This section shows how the pressure needed for a density of 6.495 g/cm³ in Ba2SrZr2SnO9 (P3m1) can be found by calculation. We accept a deviation of 0.030 g/cm³ and use rigid-ion Morse in LAMMPS. It should be kept in mind that runs are possible at 0, 4, 8, 12 and 16 GPa and at no other settings.

To begin with, we try 12 GPa, and the result is 6.607 g/cm³. The current value is too high. From physics we expect the following: pressure raises the density. Following this, we continue with 4 GPa and obtain 6.359 g/cm³. A straight line through the last two results reaches the target at about 8.4 GPa. The nearest available setting is 8 GPa, which gives 6.487 g/cm³. This is within the tolerance of the target, so the search ends here after three runs.

For reference, every run from the preceding steps is collected in the following table, in the order of execution.

```json
[
  {"pressure (GPa)": 12, "density (g/cm³)": 6.607},
  {"pressure (GPa)": 4, "density (g/cm³)": 6.359},
  {"pressure (GPa)": 8, "density (g/cm³)": 6.487}
]
```